Goal: a change in volume per atom of −1.655 % ± 0.200 % for KHf2BiO6 (Pmm2), by varying the pressure. Calculations: PET-OMAD-S+D3(BJ), UPET 0.3.1. The calculations can be run at 2.5, 5, 7.5 and 10 GPa and at no other setting.

A first run at 10 GPa yields −5.687 %. Since the first run, at an end setting, already gave a value that is too low, only one side is left. Next: 7.5 GPa, giving −4.427 %. A linear estimate puts the target at about 2.0 GPa, so 2.5 GPa is next and gives −1.609 %. This meets the target: 2.5 GPa gives −1.609 %, after three runs.